# Screening crystals that contain magnesium for a target band gap

The question here is which of 10 crystals that contain magnesium has a band gap of 3.314 eV, within 0.100 eV. The band gap is calculated for one candidate at a time with GAM in VASP. Each candidate's volume per atom has been calculated before, and the table below summarizes these results.

```
candidate,structure,volume per atom (Å³)
Mg3PN,Pm-3m,14.630
MgPbP2,I-42d,26.870
MgO2,Pa-3,9.759
CaMg2S3,P-3m1,19.739
Ca2Mg4TeS5,C2/m,21.558
Mg6Se5S,C2/m,20.907
BaMg2O3,Immm,13.791
Mg3AsN,Pm-3m,15.554
SrMg2O3,Immm,12.732
MgSiP2,I-42d,20.668
```

For crystals that contain magnesium, a larger volume per atom has mostly been found together with a smaller band gap in earlier results. The search uses this to decide which candidate to calculate next. Starting the search, Mg6Se5S is calculated first and gives 1.909 eV. The result falls short of the target, so the search moves to Mg3AsN, whose volume per atom of 15.554 Å³ is smaller. It gives 0.382 eV. For Mg3AsN the value moved away from the target, which the rule of thumb did not predict. The volume per atom therefore does not decide the outcome alone, and the search continues. With the last result too low, MgO2 is chosen next for its smaller volume per atom of 9.759 Å³. Its calculation gives 4.151 eV. Following a straight line through the previous two results, the target should lie at a volume per atom near 11.046 Å³. Of the crystals not yet calculated, SrMg2O3 (12.732 Å³) is closest, giving 3.344 eV. This crystal is therefore the one the search was looking for, and the search ends after four runs.